Among 9 crystals that contain nitrogen, the aim is to find one whose maximum zone-centre phonon frequency without LO shift equals 956 cm⁻¹ to within 20 cm⁻¹. Candidates are calculated one after another with SevenNet-0 in SevenNet 0.13.0. For all candidates, the mean atomic mass is already available, as listed below.

```
candidate           mean atomic mass (u)
Sc2Al3GaN6 (P4mm)                  27.05
YScB2N4 (Cm)                       26.44
Ta3Nb2N5 (P-6m2)                   79.87
Sc3Si2N3O4 (I-4m2)                 24.75
HfTi2N2O (I4mm)                    53.04
Hf5NbN6 (C2/m)                     89.12
CrMoN2 (Pmm2)                      43.99
Ti4Cr2CN (P-3m1)                   40.18
InN (rock salt)                    64.41
```

Within crystals that contain nitrogen, earlier results link a higher mean atomic mass to a smaller value of maximum zone-centre phonon frequency without LO shift in most cases. The candidates are chosen accordingly. For Ti4Cr2CN, the first candidate, the calculation gives 594 cm⁻¹. Because the result is too low, Sc3Si2N3O4 is calculated next. Its mean atomic mass of 24.75 u is lower, and it yields 965 cm⁻¹. This crystal matches the target 956 cm⁻¹, so the search stops here after two runs.